Which of 12 crystals that contain antimony has a maximum zone-centre phonon frequency without LO shift of 645.7 cm⁻¹, within 20.0 cm⁻¹? Candidates are calculated one by one with r2SCAN in the unnamed code. Earlier calculations supply mean nearest-neighbour distance for all candidates, listed below.

| candidate | mean nearest-neighbour distance (Å) |
|---|---|
| Ga4B2Sb3As3 (P3m1) | 2.388 |
| GaB2SbAs2 (P3m1) | 2.149 |
| AlGa2InSb4 (Pmm2) | 2.689 |
| Ga3SbP2 (P3m1) | 2.402 |
| CuPd2Sb (P3m1) | 2.611 |
| Zr3Ni3Sb4 (I-43d) | 2.608 |
| SrCuSb (P6_3/mmc) | 2.877 |
| CoSbO3 (P4mm) | 1.938 |
| HfRhSb (half-Heusler) | 2.713 |
| Al3GaIn2Sb6 (P3m1) | 2.699 |
| CuPdSnSb (P3m1) | 2.681 |
| Mg3BiSb (P3m1) | 2.914 |

Earlier results on crystals that contain antimony show a trend: where mean nearest-neighbour distance is larger, maximum zone-centre phonon frequency without LO shift is mostly lower. Candidates are chosen with this in mind. Ga4B2Sb3As3 is run first and gives 591.1 cm⁻¹. Result too low. Next candidate GaB2SbAs2, mean nearest-neighbour distance 2.149 Å, smaller than before. Result 658.5 cm⁻¹. That matches the target of 645.7 cm⁻¹, so this crystal is the answer. Search closed after two runs.